Among 10 crystals of two elements, one with a minimum direct gap of 3.74 eV within 0.10 eV is sought. HSE03 calculations in VASP, one candidate at a time. Geometries come from a relaxation with PBE+D3(BJ). Candidates and their known mean atomic mass:

```
candidate  structure  mean atomic mass (u)
Bi2O3           Pccn                 93.19
InSe            C2/m                 96.90
SnCl4           P2/c                 52.10
HfCl4           P2/c                 64.06
HfSe2           Pa-3                112.14
InSe           P-6m2                 96.90
Y2Se3           R-3m                 82.95
CdI2            R-3m                122.07
ZrCl4           P2/c                 46.60
As2O3           Pccn                 39.57
```

The search is guided by earlier results for crystals of two elements: where the mean atomic mass is higher, the minimum direct gap is mostly smaller.

InSe (P-6m2) first. Its minimum direct gap comes out as 0.89 eV. Below the target, so a lower mean atomic mass is tried next. As2O3, at 39.57 u, gives 3.77 eV. This crystal is the one looked for, and the search ends here.